# Selecting one of the crystals that contain tin by minimum direct gap

This section searches 8 crystals that contain tin for one with a minimum direct gap of 2.127 eV within 0.030 eV. Each candidate's minimum direct gap is calculated in turn with PBE, using GPAW 26.7.0. Structural relaxation was carried out separately, with PBEsol, before the present calculations were run. The mean atomic mass is already known for every candidate and is listed below.

```
candidate                  mean atomic mass (u)
Zn2Sn3O8 (C2/m)                            47.3
SiSnC2 (P3m1)                              42.7
MgSn2PbO6 (P4/mmm)                         56.5
BaSn2PbO6 (Amm2)                           67.8
CdSnS2 (R-3m)                              73.8
MgSnO3 (cubic perovskite)                  38.2
Si4SnC5 (I-4)                              29.1
Mg3CdSiSnO8 (R3m)                          32.9
```

Earlier results for crystals that contain tin show that those with a higher mean atomic mass mostly have a smaller minimum direct gap, and this guides the choice of candidates. The search starts with CdSnS2, which gives 0.700 eV. The result lies below the target. The next choice, Mg3CdSiSnO8, has a lower mean atomic mass of 32.9 u and gives 1.960 eV. The value falls short of the target, so the next candidate should have a lower mean atomic mass. Si4SnC5, at 29.1 u, gives 2.142 eV. This crystal is therefore the one being looked for.